**A target transverse speed of sound among crystals that contain magnesium**

For 12 crystals that contain magnesium, the question is which one has a transverse speed of sound of 5.9 km/s, give or take 0.1 km/s. The transverse speed of sound of each candidate is calculated in turn with PBEsol in GPAW.

Below, each candidate is shown with its mean atomic mass, which is available in advance.

| candidate | structure | mean atomic mass (u) |
|---|---|---|
| MgZn2CdS4 | P3m1 | 49 |
| MgZnSe2 | R-3m | 62 |
| MgS | zinc blende | 28 |
| Mg3As2 | P-3m1 | 45 |
| MgScSe2I | P2/m | 71 |
| Mg2InAgSe4 | I-42m | 73 |
| RbMgSb | P4/nmm | 77 |
| MgZnCdTe3 | P3m1 | 97 |
| MgO | rock salt | 20 |
| MgSb2O6 | P-42_1m | 40 |
| LuMg3Sc2 | P-3m1 | 56 |
| MgCdS2 | P-4m2 | 50 |

For crystals that contain magnesium, earlier results suggest that the transverse speed of sound is mostly lower where the mean atomic mass is higher. Candidates are chosen with this in mind.

The search begins with MgZn2CdS4, which gives 2.4 km/s. Too low. The search turns to MgO, whose mean atomic mass of 20 u is lower, and finds 5.9 km/s. With this result, the search has found its crystal.